**Searching among films that contain aluminium for a chosen work function**

This study searches among 14 films that contain aluminium for one with a work function of 3.84 eV, to within 0.05 eV, calculating candidates one by one with PBE in SIESTA. The table below gives the mean nearest-neighbour distance of each candidate, taken from earlier calculations.

| candidate | crystal structure | film | mean nearest-neighbour distance (Å) |
|---|---|---|---|
| AlNi2Si(110) | – | 8 Å, Si at the surface | 2.45 |
| Ta5Al4Ni6(110) | – | 11 Å, Al at the surface | 2.53 |
| AlPd(110) | CsCl type | 8.6 Å | 2.60 |
| BaAl2In2(100) | – | 9 Å, In at the surface | 2.92 |
| AlCu3(111) | – | 8 Å, Al at the surface | 2.59 |
| Li2AlAg(110) | F-43m | 6.6 Å | 2.66 |
| Al4Ni3(110) | C2/m | 10.9 Å | 2.40 |
| AlCo(110) | CsCl type | 8.0 Å | 2.45 |
| Al2CoIr(110) | – | 8 Å, Al at the surface | 2.50 |
| AlGaCo2(110) | – | 8 Å, Ga at the surface | 2.44 |
| Ti2Al3Ga3(100) | – | 8 Å, Al at the surface | 2.71 |
| TaAl(010) | Cmmm | 10.5 Å | 2.79 |
| AlCo2Ru(110) | – | 8 Å, Ru at the surface | 2.45 |
| AlCu2Ru2(001) | – | 7 Å, Cu at the surface | 2.59 |

The search is guided by a trend seen in earlier results for films that contain aluminium, where a larger mean nearest-neighbour distance mostly comes with a smaller work function.

For BaAl2In2(100), the first candidate, the result is 3.50 eV. The value is below the target. The next candidate therefore has a smaller mean nearest-neighbour distance: TaAl(010), at 2.79 Å, gives 3.84 eV. This is the crystal the search was looking for, so no further candidates need to be checked.